### Volume per atom of AlGa4P5 (R3m) as a function of biaxial strain in the (0001) plane

The aim was to find the biaxial strain in the (0001) plane at which the volume per atom of AlGa4P5 (R3m) reached 19.53 Å³, within 0.03 Å³. This was answered with LDA calculations in VASP. Runs were possible only at the following settings: -2.25, -1.5, -0.75 and 0 %.

The run at 0 % came first and gave 19.74 Å³. So far the value had been too high. It is known that stretching a crystal usually gives it more volume. On that basis -1.5 % was chosen next, and it gave 19.30 Å³.

From the last two runs, a linear estimate pointed to about -0.72 %. At -0.75 %, the nearest setting available, the result was 19.52 Å³. That met the target of 19.53 Å³ within the tolerance, so the search stopped.